Among 14 crystals of space group P4/nmm, one with an effective electron mass of 0.18 mₑ, within 0.02 mₑ, is sought. Candidates are calculated one at a time with PBEsol in Quantum ESPRESSO 7.5.

For each candidate, the minimum direct gap is known from earlier calculations:

```
candidate	minimum direct gap (eV)
RbLiSe	2.4
KAgTe	0.7
NaLiO	3.3
KLiTe	2.5
LaCuSeO	1.4
HfPbN2	0.6
NaLiS	3.1
BaCuSeF	1.3
NaLiSe	2.4
SrIF	4.3
LaSF	1.3
KMgAs	1.2
BaIF	3.8
CaClF	5.5
```

Earlier results for crystals of space group P4/nmm show that those with a larger minimum direct gap mostly have a larger effective electron mass. This guides the choice.

The first result, for NaLiSe, is 0.23 mₑ.

This is more than the target, which points toward a smaller minimum direct gap. LaCuSeO, with 1.4 eV, gives 0.55 mₑ.

Moving to LaCuSeO took the result away from the target, so the minimum direct gap is only a rough guide. The search goes on. We are too high. A crystal with a smaller minimum direct gap should help. HfPbN2 has 0.6 eV and gives 0.19 mₑ.

This is the crystal that was looked for, and the search ends.